Searching among crystals of space group P3m1 that contain carbon for a given mean nearest-neighbour distance

Which of 13 crystals of space group P3m1 that contain carbon reaches a mean nearest-neighbour distance of 2.39 Å, within 0.02 Å? To answer this, the mean nearest-neighbour distance is calculated with rev-vdW-DF2 in VASP 6.6.1, one candidate after another.

The mean atomic mass of each candidate is already known and is listed in the table below.

| candidate | mean atomic mass (u) |
|---|---|
| Nb2Mo2CN3 | 54 |
| Ge2SnPb2C | 115 |
| Ge3Sn3Pb5C5 | 104 |
| NbSnPbC | 108 |
| Si3GePb2C4 | 62 |
| Si7PbC4 | 38 |
| Si6GePb2C7 | 46 |
| TaSnPbC | 130 |
| B2SeC | 28 |
| VSnPbC | 97 |
| SiGe2C3 | 35 |
| V2Ge2SnC | 63 |
| Si4Ge2SnC3 | 41 |

For crystals of space group P3m1 that contain carbon, earlier results indicate that a higher mean atomic mass mostly comes with a larger mean nearest-neighbour distance. This relation is used to direct the search.

The first candidate is Si7PbC4, and its mean nearest-neighbour distance is calculated to be 2.01 Å. With the value too low, the next choice is VSnPbC, which has a higher mean atomic mass of 97 u and gives 2.38 Å. This crystal is therefore the one that was sought, and the search ends here.